**Share of Co replaced by Ni and the lattice parameter c of Co4Si3Ge (R3)**

The task is to find the share of Co replaced by Ni that brings the lattice parameter c of Co4Si3Ge (R3) to 7.725 Å. A deviation of up to 0.002 Å is accepted. We use PBEsol in VASP 6.6.1. We can compute results at 0, 6.25, 12.5 and 25 %, and at no other setting.

First, a run at 25 %. It gives 7.757 Å.

The search started from an extreme setting. That run gave a value that was too high. All remaining settings therefore lie on one side. The next choice was 12.5 %, which gave 7.739 Å.

A linear estimate from the last two runs points to about 2.8 %. We run the closest setting, 0 %, and get 7.712 Å.

The last two runs define a straight line. It meets the target near 6.0 %. The nearest setting we can use is 6.25 %, which gives 7.725 Å.

This is close enough to the target of 7.725 Å. The search stops here.